# The electron affinity of Si3Ge (R3m) as a function of thickness of a hydrogen-capped film with (11-20) faces

The question is which thickness of a hydrogen-capped film with (11-20) faces gives Si3Ge (R3m) an electron affinity of 3.39 eV, within 0.03 eV. Runs at several settings with PBEsol in VASP answer it. For reference, the available settings are 3.9, 5.8, 7.8 and 9.7 Å, and no others.

We begin at 9.7 Å, which gives 3.66 eV. A value above the target at the outermost setting leaves settings on one side only. The next, 7.8 Å, yields 3.56 eV. The target is still ahead in the same direction. A run at 5.8 Å gives 3.38 eV. That is close enough to the target of 3.39 eV, and the search stops here.